The aim is to find the pressure at which Al2GaInO6 (R3) has a lattice parameter a of 5.0395 Å (within 0.0020 Å), using PBE calculations carried out with Quantum ESPRESSO 7.5. Runs are restricted to 0, 2, 4 and 6 GPa.

A value of 5.0808 Å is obtained in the first run, at 0 GPa. The value obtained so far is too high. Since pressure usually shortens the lattice parameters, the next run uses 4 GPa, which gives 5.0518 Å. Next, 6 GPa is chosen as the available setting nearest to 5.7 GPa, where a straight line through the last two results meets the target. It gives 5.0382 Å. This lies within the tolerance, so the search ends here.

For reference, the runs discussed above are summarized below in chronological order.

| pressure (GPa) | a (Å) |
|---|---|
| 0 | 5.0808 |
| 4 | 5.0518 |
| 6 | 5.0382 |